At what biaxial strain in the (001) plane would the strain normal to the plane of Ba2ZrTiO6 (P4/mmm) reach 1.3 %, within 0.1 %? Calculations with PBE in VASP 6.6.1 were used to find out. Only a fixed set of settings was available for the simulations: -2, -1, +1 and +2 %.

At +1 %, the starting point, the result was −0.6 %.
With the current value too low, the search drew on a basic fact: a crystal that is stretched in a plane usually gets thinner across it. Following it, the next run was made at −2 % and gave 1.4 %.
That settled it. The result lay within the tolerance, and two runs had been enough.